Goal: the strain along [0001] under uniaxial stress that brings the transverse speed of sound of BN (wurtzite) to 10.437 km/s, within 0.008 km/s. Each run is a calculation with PBEsol in Quantum ESPRESSO 7.5. Runs are possible only at the following settings: 0, +1.2, +2.4 and +3.6 %.

I start at 0 %, which gives 10.539 km/s.

The starting point was the extreme setting, and the value it produced was too high. Because no setting lies further out, the remaining candidates are all on one side. Running +2.4 % gives 10.443 km/s.

This lies within the tolerance of the target, so the search ends here.